Progress report: searching crystals that contain zinc for a given transverse speed of sound

I have 9 crystals that contain zinc to choose from, and I want one with a transverse speed of sound of 2.0 km/s within 0.1 km/s. I compute the transverse speed of sound for one candidate at a time, with PBEsol in VASP.

The table below gives the volume per atom of each candidate, as known from earlier calculations.

```
candidate	structure	volume per atom (Å³)
ZnO	P4_2/mnm	12.41
ZnIn2S4	P-42m	23.38
SrZnNF	P4/nmm	14.01
ScZn2PN4	I-4	11.25
ZnCu2GeTe4	I-42m	26.64
ZnCdSe2	R3m	25.24
ZnAlRh2	P4/mmm	13.11
LiZnF3	Pnma	10.28
ZnSiCS	P3m1	13.83
```

I used a trend from earlier results for crystals that contain zinc. Those with a larger volume per atom mostly have a lower transverse speed of sound. The first candidate is ZnAlRh2, with a transverse speed of sound of 3.3 km/s. Above target, so the next candidate is ZnIn2S4, with a larger volume per atom of 23.38 Å³. It gives 2.3 km/s. From a linear estimate over the last two runs, the volume per atom should be about 26.46 Å³. The closest remaining candidate is ZnCu2GeTe4 at 26.64 Å³, which gives 2.0 km/s. This crystal is the one that matches the target of 2.0 km/s, so the search is complete.